Finding the share of Pb replaced by Ge that gives Mg2Pb (antifluorite) a chosen maximum zone-centre vibration frequency

At which share of Pb replaced by Ge does the maximum zone-centre vibration frequency of Mg2Pb (antifluorite) reach 309.63 cm⁻¹, within 1.00 cm⁻¹? Calculations with PET-OMAD-S in UPET answer this. The choice is limited to 0, 25, 50, 75 and 100 %, since runs are possible only there.

At 75 %, the first run gives 307.27 cm⁻¹. Too low, but a single run gives no direction. A second run at 100 % gives 310.33 cm⁻¹. This is within the tolerance, so the search ends after two runs. Between the runs, exactly 309.63 cm⁻¹ corresponds to about 94.3 %.